Target: a work function of 4.585 eV, within 0.050 eV, among 8 films that contain zinc. Candidates are computed one by one using PBE in VASP. From earlier calculations, the candidates have the following mean nearest-neighbour distances:

| candidate | crystal structure | film | mean nearest-neighbour distance (Å) |
|---|---|---|---|
| Mg5Zn2W7(100) | – | 12 Å, Zn at the surface | 2.6566 |
| Zn2As3I(001) | C2/c | 11.6 Å | 2.5129 |
| Li2Zn3Cu(111) | – | 11 Å, Cu at the surface | 2.4954 |
| MgZn2CuO4(010) | – | 8 Å, Cu at the surface | 1.8873 |
| ZnCuSn(110) | Fmmm | 4.5 Å | 2.5394 |
| Zr2Zn(100) | I4/mmm | 6.6 Å | 2.9176 |
| Mg3Zn2O5(100) | C2/m | 4.4 Å | 1.9085 |
| MgZnO2(100) | Pmmn | 4.6 Å | 2.0859 |

Earlier results for films that contain zinc show that those with a larger mean nearest-neighbour distance mostly have a smaller work function, which guides the choice.

First up is Li2Zn3Cu(111): 4.288 eV. Since the value is too low, we pick MgZnO2(100) with its smaller mean nearest-neighbour distance (2.0859 Å) and obtain 4.565 eV. This lies close enough to the target of 4.585 eV, which makes this crystal the answer.